# Finding the strain along [010] under uniaxial stress that gives ZnCd4SeS4 (Cm) its target transverse strain

At which strain along [010] under uniaxial stress does the transverse strain of ZnCd4SeS4 (Cm) hit 0.8 %, within 0.1 %? We find out by running SevenNet-l3i5 calculations in SevenNet 0.13.0. Keep in mind that the calculations can only be done at -2.4, -1.2, +1.2 and +2.4 %.

At +1.2 %, the first result is −0.4 %.
So far the result is too low. We know that a crystal that is stretched in one direction usually shrinks across it, so that points to −2.4 % as the next setting. It gives 0.8 %.
Good enough: it is inside the tolerance band around 0.8 %, so no further runs are needed.